This problem asks for the number of layers that brings the ionisation energy of PbI2 (P6_3mc) to 6.252 eV, within 0.010 eV. Each run is a PBE+D3(BJ) calculation in VASP 6.6.1. Runs are possible at 1, 2, 3 and 4 layers, and at no intermediate or other setting.

The initial calculation at 4 layers yields 6.127 eV. The first run, at the extreme setting, gave a value that was too low, which leaves only one direction open. The run at 2 layers comes next and yields 6.252 eV. The result agrees with the target of 6.252 eV within the tolerance, so the search is complete after two runs.